## A target volume per atom among crystals of two elements

Which of 13 crystals of two elements has a volume per atom of 26.46 Å³, within 0.80 Å³? We calculate the volume per atom for one candidate at a time with PBEsol+D4 in VASP 6.6.1. We already have the mean atomic mass for all candidates. The table lists it.

| candidate | structure | mean atomic mass (u) |
|---|---|---|
| TlBi2 | P6/mmm | 207.4 |
| KCl | rock salt | 37.3 |
| PbS | WC type | 119.6 |
| NaCl | rock salt | 29.2 |
| ZrB | P4/mmm | 51.0 |
| LaP | rock salt | 84.9 |
| Al2Cu | P4/mmm | 39.2 |
| SnSe | rock salt | 98.8 |
| NiSb | zinc blende | 90.2 |
| LiCl | rock salt | 21.2 |
| BN | wurtzite | 12.4 |
| Al2Cu | I4/mmm | 39.2 |
| SiC | wurtzite | 20.0 |

A guide for crystals of two elements: when the mean atomic mass is higher, the volume per atom is mostly larger. Earlier results show this.

Starting with LiCl, we obtain 15.91 Å³. The value is too low. Next comes SnSe, whose mean atomic mass is higher, at 98.8 u. It gives 25.67 Å³. The target was 26.46 Å³, and this crystal meets it. We stop after two runs.